**Screening crystals that contain molybdenum for a target minimum direct gap**

Among 9 crystals that contain molybdenum, we look for one whose minimum direct gap is 1.49 eV, give or take 0.03 eV, using PBE+rVV10L in VASP to calculate one candidate after another. Earlier calculations supply one number per candidate, the volume per atom:

| candidate | structure | volume per atom (Å³) |
|---|---|---|
| MoTeSe | P-3m1 | 23.11 |
| WMoTe4 | P-6m2 | 25.50 |
| Mo2TeSe3 | P3m1 | 21.87 |
| MoS2 | P6_3/mmc | 18.18 |
| WMoTe2Se2 | P-6m2 | 23.05 |
| WMoTe2Se2 | P3m1 | 22.98 |
| MoSeS | P-3m1 | 19.47 |
| MoSe2 | R3m | 20.84 |
| Mo2Te3Se | P3m1 | 24.23 |

A pattern from earlier results for crystals that contain molybdenum helps here: those whose volume per atom is larger mostly have a minimum direct gap that is smaller.

For MoTeSe, the first candidate, the result is 1.24 eV.

The value falls short, which calls for a smaller volume per atom. Next comes Mo2TeSe3, with 21.87 Å³, and it yields 1.05 eV.

Against the rule of thumb, Mo2TeSe3 takes us further from the target. The volume per atom is evidently not the only thing that counts, and the search continues. Since the result is too low, the search turns to MoSeS, whose volume per atom is smaller at 19.47 Å³. Its result is 1.55 eV.

That is too high, so the next candidate should have a larger volume per atom: MoSe2, at 20.84 Å³. It gives 1.49 eV.

This is the crystal the search was looking for, found after four runs.